Which of the films that contain tin has the wanted ionisation energy

Sought is a crystal among 10 films that contain tin whose ionisation energy lies within 0.1 eV of 4.1 eV. Calculations use PBE in VASP 6.6.1, one candidate after another.

Given data: the band gap of every candidate, taken from earlier calculations.

```json
[
  {"candidate": "MgSnN2(11-20)", "crystal structure": "P3m1", "film": "8.6 Å", "band gap (eV)": 0.2},
  {"candidate": "Sn3TeSe2(11-20)", "crystal structure": "P-3m1", "film": "4.4 Å", "band gap (eV)": 1.2},
  {"candidate": "Sn2TeSe(11-20)", "crystal structure": "R-3m", "film": "8.8 Å", "band gap (eV)": 0.7},
  {"candidate": "SnPbSe2(11-20)", "crystal structure": "R-3m", "film": "4.3 Å", "band gap (eV)": 1.3},
  {"candidate": "K2SnTe3(001)", "crystal structure": "Cmce", "film": "13.3 Å", "band gap (eV)": 1.2},
  {"candidate": "HfSnO4(001)", "crystal structure": "P2_1/c", "film": "8.1 Å", "band gap (eV)": 2.2},
  {"candidate": "SnGeSiC(11-20)", "crystal structure": "P3m1", "film": "7.5 Å", "band gap (eV)": 0.2},
  {"candidate": "MgSnTeC(11-20)", "crystal structure": "R3m", "film": "5.8 Å", "band gap (eV)": 0.3},
  {"candidate": "SnTe(001)", "crystal structure": "rock salt", "film": "12.8 Å", "band gap (eV)": 0.5},
  {"candidate": "SiGeSn(010)", "crystal structure": "Cm", "film": "8.4 Å, H-capped", "band gap (eV)": 1.1}
]
```

Among films that contain tin, a larger band gap has mostly gone with a higher ionisation energy in earlier results, so the search uses this as a guide. For Sn3TeSe2(11-20), the first candidate, the calculation gives 4.8 eV. To bring the value down, SnTe(001) is taken next, since its band gap is smaller (0.5 eV). The result is 4.1 eV. Since this result meets the target within the tolerance, this crystal is the answer.